**Finding the biaxial strain in the (0001) plane that gives SrCa2As2 (P-3m1) a target maximum zone-centre phonon frequency without LO shift**

The target here is a maximum zone-centre phonon frequency without LO shift of 229 cm⁻¹ for SrCa2As2 (P-3m1), accepted within 1 cm⁻¹. Runs at different values of the biaxial strain in the (0001) plane are calculated with PBEsol in Quantum ESPRESSO 7.5 until one meets it. No run can be made at settings other than -2.4, -1.2, 0, +1.2 and +2.4 %.

The search starts at 0 %, where the result is 216 cm⁻¹. The value so far is too low, but one run gives no direction. A second run at +1.2 % gives 209 cm⁻¹. From the last two runs, a linear estimate puts the target at about −2.2 %. The run is made at −2.4 %, the nearest available setting, and gives 229 cm⁻¹. This result is within the tolerance, so the search ends here.